Using SevenNet 0.13.0 with SevenNet-0, we search for the biaxial strain in its plane at which the mean nearest-neighbour distance of CdSn5O6 (single layer) equals 2.224 Å, allowing 0.001 Å. Runs can be performed at -1.6, -0.8, 0, +0.8 and +1.6 %, but not at any intermediate setting.

The first calculation, at 0 %, yields 2.212 Å.

The value we have is too low, and stretching a crystal usually moves its atoms apart. This places the next run at +1.6 %, which returns 2.224 Å.

This lies within the tolerance, which completes the search.